Setting the biaxial strain in the (001) plane to reach a chosen band gap in MnO (I-4m2)

The task is to set the biaxial strain in the (001) plane so that the band gap of MnO (I-4m2) is 0.75 eV, give or take 0.01 eV. We use PBE+U calculations in VASP. Before these calculations, the structures had been relaxed with a different method, LDA. The runs are limited to -1.5, -0.75, 0, +0.75 and +1.5 %.

We begin with a run at +0.75 %. It gives 0.86 eV. The value is too high. With only one run, we do not know which direction helps. We try 0 % next and get 0.82 eV.

A linear estimate from the last two runs gives about -1.31 %. The closest setting we have is -1.5 %. The run there gives 0.75 eV. This is within the tolerance of the target, so the search ends.